The share of Ni replaced by Pd is sought at which NiSi2 (fluorite) has a mean nearest-neighbour distance of 2.34 Å within 0.01 Å. Each run is a PBEsol calculation in the unnamed code. The accessible settings are limited to 0, 25, 50, 75 and 100 %.

At 75 %, the first result is 2.39 Å.

Too high, with no direction known from one run. A second run at 50 % gives 2.38 Å.

Moving further in the same direction, a run at 25 % gives 2.36 Å.

The last step fell short in the right direction, so 0 %, further on, comes next: 2.34 Å.

This meets the target within the tolerance, and no further runs are needed.